## The electron affinity of films that contain silicon compared with a target value

Using PBEsol in VASP, we calculate the electron affinity of 14 films that contain silicon one by one until one reaches 3.613 eV, within 0.100 eV. Earlier calculations give the band gap for every candidate, as listed below.

```
candidate           crystal structure                    film  band gap (eV)
Si3Ge(100)                     Pmn2_1         5.8 Å, H-capped          1.384
BeSiP2(11-20)                     R3m                   7.2 Å          0.443
Zr3Si3Br2N6F4(010)                  –  7 Å, Br at the surface          2.763
Si2Sn3O10(001)                      –  8 Å, Si at the surface          0.617
Mg2SiO4(010)                     Pbam                   4.4 Å          2.807
Li2SiO3(110)                   Cmc2_1                  14.0 Å          4.393
SiSn(110)                 zinc blende        12.7 Å, H-capped          0.893
SiC(110)                  zinc blende        15.4 Å, H-capped          1.554
SiGe2Sn(11-20)                    R3m         4.1 Å, H-capped          1.821
SiGe4(100)                       C2/m         5.7 Å, H-capped          1.522
Si5Ge(100)                       Imm2         5.8 Å, H-capped          1.354
SiGe2Sn3(11-20)                  P3m1         4.3 Å, H-capped          1.606
BaTlSiH(11-20)                   P3m1                   6.8 Å          0.149
ZrSiO4(100)                  I4_1/amd                   9.9 Å          4.247
```

For films that contain silicon, previous results suggest a simple guide: where the band gap is larger, the electron affinity is mostly smaller. The candidates are picked with this in mind.

The search starts with Si3Ge(100), which gives 3.361 eV. The value is too low. A smaller band gap should help, so Si5Ge(100) (1.354 eV) is next. Its result is 3.434 eV. Since the result lies below the target, we turn to a crystal with a smaller band gap. This is Si2Sn3O10(001), at 0.617 eV, and it gives 7.112 eV. The value is too high. A larger band gap should help, so SiSn(110) (0.893 eV) is next. Its result is 3.558 eV. This crystal meets the target of 3.613 eV, and the search stops after four runs.